Question: at which biaxial strain in the (001) plane does the mean nearest-neighbour distance of NbAs (I4_1md) reach 2.603 Å, within 0.002 Å? Calculations with PBEsol in GPAW answer it. Runs are possible only at -2, -1, 0, +1 and +2 %.

The first try uses +1 % and yields 2.609 Å. The value so far is too high. Since stretching a crystal usually moves its atoms apart, the next run uses −1 %. It gives 2.595 Å. By a straight line through the two latest runs, the target falls at about +0.1 %. The closest setting, 0 %, yields 2.602 Å. With this result inside the tolerance, the search ends. It takes three runs in all.

Here are the runs, listed in the order in which they were carried out.

```
strain (%)  mean nearest-neighbour distance (Å)
1                                         2.609
−1                                        2.595
0                                         2.602
```